In this part I wanted to find out which of 13 crystals of four elements has an effective hole mass of 0.84 mₑ, within 0.03 mₑ. I calculated the effective hole mass for one candidate at a time with PBE+D3(BJ) in GPAW.

For each candidate, the band gap is known from earlier calculations, as shown in the following table.

```
candidate	structure	band gap (eV)
ZrHf3Se4S4	P3m1	0.482
ZrHfSeS3	Pm	0.563
YBiSe2S	R3m	1.178
Ca2CdSnF8	P4mm	2.256
ZrSn3SeS7	P3m1	0.380
Al4Te2SeS	P31m	0.857
W3MoTe2Se6	P3m1	0.594
WMoTeS3	Pmn2_1	0.629
Bi4TeSe2S3	Cm	0.429
AlPSe2S2	P-4	1.639
HfSn3Se3S5	Cm	0.361
SbAsS2I2	P2_1/m	0.934
Ga3InSe2S2	Pm	0.988
```

Earlier results for crystals of four elements show that those with a larger band gap mostly have a larger effective hole mass. I used this to guide my choice.

1. The search started with Ca2CdSnF8, whose effective hole mass turned out to be 3.23 mₑ.
2. To bring the result down, I went to ZrHfSeS3, which has a smaller band gap (0.563 eV). Its result was 0.60 mₑ.
3. A straight line through the last two results puts the target at a band gap of about 0.717 eV. Of the candidates left, WMoTeS3 (0.629 eV) comes nearest, and it gave 0.85 mₑ.

I took this crystal as the answer, having made three runs.